Here 15 crystals that contain scandium are searched for a band gap of 6.733 eV, within 0.200 eV, with one candidate at a time calculated by HSE06 in the unnamed code. The structures used here had been relaxed beforehand with PBEsol.

The table below lists the mean atomic mass, already known, for each candidate.

| candidate | structure | mean atomic mass (u) |
|---|---|---|
| Sc2GeTe2Se2 | Imm2 | 82 |
| Sc3In2N5 | Immm | 43 |
| ScAl2GaO6 | I-42m | 26 |
| KScTi2O6 | Amm2 | 28 |
| Sc3AlN4 | R-3m | 27 |
| Y3Sc4GaN8 | Pmmm | 39 |
| Sc3V3N8 | P-6 | 29 |
| YSc2Ga2N5 | I-4m2 | 39 |
| ScGa2B3N6 | Cm | 25 |
| ScPO4 | I-4 | 23 |
| YSc2AlN4 | I4/mmm | 33 |
| LiScCo4Se8 | F-43m | 66 |
| ScZnAu6 | Cm | 162 |
| LaScTa2O8 | Cm | 56 |
| Ba2ScTaO6 | P4/mmm | 60 |

Earlier results for crystals that contain scandium show that those with a higher mean atomic mass mostly have a smaller band gap, which guides the choice among these candidates. The search starts with YSc2AlN4, which gives 1.369 eV. With the result below the target, ScPO4 is chosen for its lower mean atomic mass of 23 u. It gives 6.737 eV. The crystal thus meets the target within the tolerance, and the search ended.